**Strain along [110] under uniaxial stress as a means of setting the uniaxial stress of AlSb (zinc blende)**

Calculations with PBEsol in Quantum ESPRESSO are used to locate the strain along [110] under uniaxial stress at which the uniaxial stress of AlSb (zinc blende) reaches 1.566 GPa to within 0.200 GPa. Runs are limited to -3, -1.5, +1.5 and +3 %, and no intermediate settings are available.

Starting at -3 %, we obtain -2.476 GPa. So far the value is too low. It is known that more stretching needs more tensile stress. The search therefore moves to +1.5 %, which gives 1.135 GPa. This step went the right way without reaching the target. Continuing in the same direction to +3 % gives 2.201 GPa. Between the neighbouring settings +1.5 % and +3 % the result passes the target of 1.566 GPa, but neither of them falls within the tolerance. Of the two, +1.5 % comes closest, with 1.135 GPa. Interpolating linearly, the target would be reached at about +2.1 %.